This search looks among 10 films with (100) faces for one whose electron affinity equals 4.0 eV, within 0.1 eV. Candidates are calculated one after the other with LAK in VASP 6.6.1. Before these calculations, the structures had been relaxed with a different method, PBEsol. Previous calculations have determined the band gap of each candidate. These values are collected in the table below.

| candidate | crystal structure | film | band gap (eV) |
|---|---|---|---|
| MgPbO2(100) | P4/nmm | 6.0 Å | 1.9 |
| AlB2N3(100) | I-4m2 | 8.1 Å | 1.8 |
| BaHCl(100) | – | 9 Å, Ba at the surface | 4.2 |
| BaIF(100) | P4/nmm | 13.8 Å | 4.3 |
| GaInAs2(100) | Pmn2_1 | 8.3 Å | 1.6 |
| Cd2Hg3Te4Se(100) | Imm2 | 9.1 Å | 1.2 |
| BaPbH2Cl2(100) | – | 9 Å, Pb at the surface | 2.6 |
| HfO2(100) | P4_2/nmc | 5.3 Å | 2.9 |
| BaCaH2Cl2(100) | – | 9 Å, Ca at the surface | 4.5 |
| KCu3S2(100) | C2/m | 19.8 Å | 0.7 |

In earlier results for films with (100) faces, the electron affinity mostly falls as the band gap rises, so that a larger band gap goes with a smaller electron affinity. The candidates are chosen accordingly.

For the first candidate, BaCaH2Cl2(100), the calculation gives 1.8 eV. Since the value is too low, a candidate with a smaller band gap is chosen next. This is AlB2N3(100), whose band gap is 1.8 eV, and its result is 3.8 eV. The last two results, joined by a straight line, meet the target at a band gap of about 1.5 eV. Of the remaining crystals, GaInAs2(100) (1.6 eV) is closest. It gives 3.7 eV. The value for GaInAs2(100) went in the wrong direction, despite what the band gap suggested. The band gap alone does not fix the result, so the search carries on. To bring the value up, the next candidate should have a smaller band gap. The choice is Cd2Hg3Te4Se(100), at 1.2 eV, which gives 4.0 eV. That meets the target of 4.0 eV within the tolerance, and the search stops after four runs.